Finding the biaxial strain in the (001) plane at which TiTa2Al9 (Fmmm) reaches a target maximum zone-centre phonon frequency without LO shift

For TiTa2Al9 (Fmmm), we look for the biaxial strain in the (001) plane that gives a maximum zone-centre phonon frequency without LO shift of 366.66 cm⁻¹ within 1.00 cm⁻¹. Each run is a calculation with PET-OMat-S in UPET. Calculations can be carried out only at the following settings: 0, +0.5, +1 and +1.5 %.

At 0 %, the calculation yields 372.28 cm⁻¹. An initial value above the target, obtained at the limit of the range, left settings on only one side to try. Next was +1 %: 359.54 cm⁻¹. From the last two runs, a linear estimate gives about +0.44 %. The next run is made at +0.5 %, the setting closest to it, with the result 366.11 cm⁻¹. With this value the target of 366.66 cm⁻¹ is met within the tolerance, and the search is finished.